I tried to identify which of 8 films that contain selenium has an ionisation energy matching 4.8 eV within 0.1 eV. For this I ran PBEsol calculations in the unnamed plane-wave code, one candidate at a time. I started from earlier calculations of the mean nearest-neighbour distance, which I collected for all candidates in this table:

```
candidate,crystal structure,film,mean nearest-neighbour distance (Å)
Sc2SeS2(100),I-4m2,5.7 Å,2.43
Pb5Te4Se(110),I4/mmm,12.8 Å,3.03
SnPb2Se3(11-20),P-3m1,8.5 Å,2.81
Pb3Se2S(010),Immm,6.0 Å,2.75
InHgPSe(11-20),R3m,12.6 Å,2.52
Zn3Hg2SeS4(11-20),R3m,5.9 Å,2.34
PbSe2(100),I4/mcm,12.8 Å,2.61
ScInSe2(11-20),R3m,7.6 Å,2.62
```

My choice was guided by a trend in earlier results for films that contain selenium: those with a larger mean nearest-neighbour distance mostly have a lower ionisation energy.

1. I began the search with InHgPSe(11-20) and obtained 5.3 eV.
2. To bring the result down, I went to Pb3Se2S(010), which has a larger mean nearest-neighbour distance (2.75 Å). Its result was 4.4 eV.
3. I drew a straight line through my last two results, which reaches the target at a mean nearest-neighbour distance of roughly 2.65 Å. I therefore chose ScInSe2(11-20), whose mean nearest-neighbour distance is 2.62 Å, and got 4.7 eV.

That meets the target of 4.8 eV within the tolerance, so this is the crystal I wanted, found after three runs.